Selection of crystals of space group Pm that contain tin by maximum zone-centre phonon frequency without LO shift

Among 12 crystals of space group Pm that contain tin, one with a maximum zone-centre phonon frequency without LO shift of 415.5 cm⁻¹, within 30.0 cm⁻¹, was sought. Candidates were calculated one after another with SevenNet-l3i5, using SevenNet 0.13.0.

The candidates are listed below with their known mean atomic mass.

```
candidate    mean atomic mass (u)
Si5Sn3                         62
ZnAl6SnN8                      29
Ni3PtSi2Sn2                    83
Pd3PtGe2Sn2                   112
SiGeSn2O8                      39
Ni2Cu3AgSn2                    82
Ag2PdSn                       110
HfGeSn2O8                      51
WSnO5                          55
Cu9Ag3Sn4                      86
In3Ag2AuSn2                   124
Si5SnPbC5                      44
```

In earlier results for crystals of space group Pm that contain tin, those with a higher mean atomic mass tended to have a lower maximum zone-centre phonon frequency without LO shift. Candidates were chosen with this in mind.

1. The first candidate was Ni2Cu3AgSn2, whose maximum zone-centre phonon frequency without LO shift came out as 209.9 cm⁻¹.
2. A candidate with a lower mean atomic mass was needed because the result was too low. Si5Sn3, with 62 u, gave 423.6 cm⁻¹.

As this crystal met the target of 415.5 cm⁻¹, it was taken as the result of the search.